Question: which of 10 crystals of space group Fm-3m that contain bromine has a formation energy of −1.308 eV/atom, within 0.030 eV/atom? The formation energy is calculated with PBEsol in the unnamed plane-wave code, one candidate at a time.

The candidates and their mean nearest-neighbour distance, taken from earlier calculations:

| candidate | mean nearest-neighbour distance (Å) |
|---|---|
| Cs2SeBr6 | 2.843 |
| K2SeBr6 | 2.807 |
| Cs2ZrBr6 | 2.885 |
| Cs2GePbBr6 | 3.007 |
| Na2OsBr6 | 2.705 |
| Tl2OsBr6 | 2.707 |
| K2OsBr6 | 2.725 |
| Rb2OsBr6 | 2.739 |
| Cs2InAgBr6 | 2.934 |
| Na6CdBr8 | 2.875 |

The selection uses a trend seen in earlier results for crystals of space group Fm-3m that contain bromine: a larger mean nearest-neighbour distance mostly comes with a lower formation energy.

The search begins with Tl2OsBr6, for which the calculated formation energy is −0.598 eV/atom. Above target, so the next choice is Cs2InAgBr6, with a larger mean nearest-neighbour distance of 2.934 Å. It yields −1.292 eV/atom. With a deviation from −1.308 eV/atom inside the tolerance, this crystal is the one sought.